The target is a density of 3.930 g/cm³ ± 0.005 g/cm³ for SiGe (zinc blende). The pressure is varied and each setting is evaluated with PBEsol in GPAW 26.7.0. Calculations are available only at the following settings: 0, 0.5, 1, 1.5 and 2 GPa.

An initial run at 0.5 GPa gives 3.921 g/cm³. The result so far is too low. Given that pressure raises the density, 1.5 GPa is chosen next and yields 3.967 g/cm³.

The target lies between the results at 0.5 GPa and 1.5 GPa. So the next run is at 1 GPa, between them. It gives 3.945 g/cm³. The search ends without a match. Adjacent settings 0.5 GPa and 1 GPa bracket the target of 3.930 g/cm³, yet both results fall outside the tolerance. The nearest result is 3.921 g/cm³, from 0.5 GPa, and a straight line between the two reaches the target near 0.69 GPa.